Screening crystals that contain arsenic for a target effective hole mass

This brief searches 13 crystals that contain arsenic for an effective hole mass of 0.29 mₑ within 0.01 mₑ. Candidates are calculated one by one with r2SCAN+rVV10 in the unnamed plane-wave code. Below is the band gap of each candidate, taken from earlier calculations.

| candidate | band gap (eV) |
|---|---|
| In3As2P (Imm2) | 0.413 |
| MgSiAsP (I2_12_12_1) | 1.482 |
| Al3SbAsP (Imm2) | 1.360 |
| RbPb2AsBr2 (P-6m2) | 0.425 |
| Al2AsP (P3m1) | 1.627 |
| Ga4SbAsP2 (I-42m) | 1.001 |
| AlGaSbAs (R3m) | 0.785 |
| In4SbAsP2 (I-42m) | 0.363 |
| AlGa5As6 (R3) | 1.126 |
| As4Te4SeS (P2/m) | 0.676 |
| In6SbAs2P3 (P31m) | 0.306 |
| ZrTiCo2As2 (P-4m2) | 1.246 |
| Al4SbAsP2 (I-42m) | 1.196 |

Earlier results suggest that, within crystals that contain arsenic, the effective hole mass is mostly larger where the band gap is larger. This informs the next choice. First comes AlGaSbAs. Its effective hole mass is 0.15 mₑ. The result falls short, so a larger band gap is tried: Ga4SbAsP2, at 1.001 eV, gives 0.16 mₑ. That is too low. The next candidate has a larger band gap: ZrTiCo2As2 (1.246 eV), which gives 1.06 mₑ. A straight line through the last two results puts the target at a band gap of about 1.036 eV. Of those left, AlGa5As6 comes nearest (1.126 eV) and gives 0.18 mₑ. By a linear estimate, the target corresponds to a band gap of about 1.141 eV. Of the remaining candidates, Al4SbAsP2 is closest at 1.196 eV. Its result is 0.29 mₑ. The result is close enough to the target, and the search among crystals stops here.